### Adjusting strain along [0001] under uniaxial stress to bring Al2GaN3 (P3m1) to a target minimum direct gap

Target for Al2GaN3 (P3m1): a minimum direct gap of 4.08 eV, within 0.02 eV. I vary the strain along [0001] under uniaxial stress and calculate each setting with HSE06@PBE in GPAW. I did not relax the structures with the method used for these numbers. They were relaxed with PBEsol first. Runs are possible at 0, +1, +2 and +3 % only, so I have to work with those points.

Starting point: +2 %, giving 4.13 eV.

Too high, and the direction is unknown after one run. Second run at +3 %: 4.01 eV.

Search finished with no setting inside the tolerance. +2 % and +3 % sit next to each other and their results enclose 4.08 eV. The better of the two is +2 %, giving 4.13 eV. A straight line through both results crosses 4.08 eV at about +2.4 %.